### Finding the biaxial strain in the (0001) plane that gives MoS2 (R3m) a chosen maximum zone-centre phonon frequency without LO shift

The task is to find the biaxial strain in the (0001) plane at which the maximum zone-centre phonon frequency without LO shift of MoS2 (R3m) reaches 463 cm⁻¹, within 1 cm⁻¹. We answer this with PBE+D3(BJ) calculations in VASP. Only the settings -1.5, -0.75, 0, +0.75 and +1.5 % can be used for runs.

The search begins with a run at −1.5 %, which gives 470 cm⁻¹. The first run used the setting at one end of the available range, and its result was too high. That leaves only the settings on one side, so the workflow moves on to 0 %, which gives 463 cm⁻¹. That is close enough to 463 cm⁻¹ to fall within the tolerance, and the search stops after two runs.